# Matching a set electron affinity within a group of films with (001) faces

This search covers 12 films with (001) faces. The goal is an electron affinity of 2.607 eV, within 0.200 eV. Candidates are calculated one at a time with PW91 in VASP. Structure relaxation was done separately, with PBE.

Previous calculations provide the band gap for all candidates. They are listed in the following table.

```
candidate     crystal structure    film  band gap (eV)
SnS2(001)                 Fd-3m  13.2 Å           0.83
Al2O3(001)                 C2/m  22.0 Å           2.82
LuScO3(001)                C2/m   5.9 Å           3.74
Na3HF2(001)                C2/m  12.7 Å           3.86
GeO2(001)              P4_12_12  11.0 Å           1.86
ZrO2(001)              I4_1/amd   8.1 Å           3.26
SiO2(001)              P4_12_12   5.3 Å           3.27
OsS2(001)                  Pa-3  11.3 Å           0.38
MgHf2O5(001)               Cmcm  10.5 Å           3.54
HfO2(001)              I4_1/amd  13.2 Å           3.46
TiO2(001)                rutile   4.5 Å           1.31
Ba2HfO4(001)             I4/mmm  20.4 Å           2.74
```

The choice is guided by earlier results for films with (001) faces. In those, the band gap and the electron affinity mostly move in opposite directions. A larger band gap therefore points to a smaller electron affinity.

SiO2(001) is calculated first. Its electron affinity is 4.847 eV.

Too high. We move to a larger band gap and choose LuScO3(001) (3.74 eV). The result is 2.303 eV.

A linear estimate from the last two results points to a band gap near 3.68 eV. The closest remaining candidate is MgHf2O5(001) (3.54 eV). The result is 1.955 eV.

MgHf2O5(001) did not behave as the rule of thumb predicts. Its result moved away from the target. The band gap is only a rough guide. We go on. We are below the target. Next is HfO2(001), with a smaller band gap of 3.46 eV. Its result is 2.480 eV.

The value agrees with 2.607 eV within the tolerance. So this crystal is the one we wanted.